### Finding the shear strain between [0001] and [1-100] that gives ZrRuN2 (R-3m) a target band gap

Which shear strain between [0001] and [1-100] gives ZrRuN2 (R-3m) a band gap of 0.44 eV, within 0.01 eV? We address this with PBE calculations in FLEUR MaX-R8.1. The crystal structures were relaxed beforehand with PBEsol. Calculations are available only at 0, +1.2, +2.4 and +3.6 %.

The first run, at 0 %, gives 0.48 eV. A value that is too high results from the first, extreme setting. Only the settings on one side stay in play. +1.2 % follows and gives 0.44 eV. With this result inside the tolerance, the search stops.